## Finding the pressure that gives TaNbP2 (Cm) a chosen density

This search looks for the pressure that gives TaNbP2 (Cm) a density of 8.75 g/cm³. The tolerance is 0.02 g/cm³. Each run uses PBE in VASP. Settings are fixed in advance. They are 0, 3, 6 and 12 GPa, and runs are possible at these only.

The search starts at 3 GPa. The result is 8.88 g/cm³. So far the result is too high. Since pressure raises the density, the search moves to 0 GPa. That run gives 8.75 g/cm³. That is close enough to 8.75 g/cm³. No further runs are needed.